Using LDA in FLEUR, we searched for the biaxial strain in the (100) plane at which PtSnS4 (P2/m) has a minimum direct gap of 0.838 eV, within 0.010 eV. The structures used here had been relaxed with PBE+D3(BJ). Only -1, -0.5, 0, +0.5 and +1 % are available as settings for the runs.

Starting at 0 %, we obtain 0.978 eV. Since the result is too high, we tried -1 % to see the trend. It gives 1.116 eV. The linear estimate is +1.01 %. The nearest setting we can use is +1 %. It gives 0.843 eV. The target was 0.838 eV, and this result is within the tolerance. The search ended after three runs.